The question is at which strain along [010] under uniaxial stress the band gap of YTaNbAlO8 (P2) reaches 3.357 eV, within 0.006 eV. This can be answered with calculations using PBEsol in SIESTA. Only the following settings can be run: -1, 0, +1 and +2 %.

A first run at 0 % comes out at 3.404 eV. That is too high, and from one run alone it is not clear which way to go, so a second run is made at -1 %. It gives 3.445 eV. A straight line through the last two runs reaches the target at about +1.1 %. The nearest available setting is +1 %, which gives 3.360 eV. That counts as a match for the target, and the search is finished after three runs.